Determination of the strain along [001] under uniaxial stress at which CoNi3 (I4/mmm) attains a specified volume per atom

A value of the strain along [001] under uniaxial stress is sought for which CoNi3 (I4/mmm) has a volume per atom of 11.03 Å³, within 0.01 Å³. The volume per atom is calculated with MACE-MPA-0 using MACE 0.3.16. No settings other than 0, +1, +2 and +3 % are available for runs.

The search is begun at +1 %, where 10.99 Å³ is found.

So far the value is too low. It is known that stretching a crystal usually gives it more volume, and the search is therefore moved to +2 %, where 11.03 Å³ results.

Agreement with the target within the tolerance is reached, and the search is closed, two runs having been made.